Choosing one of the crystals that contain caesium by its band gap

Among 11 crystals that contain caesium, I searched for the one whose band gap is 1.645 eV, with a tolerance of 0.100 eV. I calculated the band gap for each candidate in turn using rSCAN in VASP. Before these calculations, I had relaxed the crystal structures with r2SCAN. The candidates and their known mean atomic mass are given in the following table.

```
candidate,structure,mean atomic mass (u)
Cs2PdF6,Fm-3m,54.0
Cs2PdCl6,Fm-3m,65.0
CsBi2,cubic Laves,183.6
CsRbNi2Cl6,P-6m2,54.8
CsNiCl3,P6_3/mmc,59.6
CsLaSi2O6,P4/mmm,42.4
Cs2NaYBr6,Fm-3m,85.7
CsLaTi2O6,P4/mmm,46.4
Cs4PdPtC4,P-3m1,88.1
CsKAl2F8,P-4m2,31.5
Cs2PtC2,P-3m1,97.0
```

Among crystals that contain caesium, a higher mean atomic mass mostly goes with a smaller band gap, according to earlier results. This helped me decide which candidate to try.

1. I began the search with Cs2NaYBr6 and obtained 4.697 eV.
2. Since the result was above the target, I moved to a higher mean atomic mass and tried CsBi2 (183.6 u), which gave 0.000 eV.
3. This was too low, so I chose a crystal with a lower mean atomic mass next: Cs2PtC2, whose mean atomic mass is 97.0 u. It gave 1.333 eV.
4. A straight line through the last two results puts the target at a mean atomic mass of about 76.7 u. Of the candidates left, Cs4PdPtC4 (88.1 u) comes nearest, and it gave 1.604 eV.

The calculation for Cs4PdPtC4 gave 1.604 eV, which is close enough to 1.645 eV. In total I needed four runs.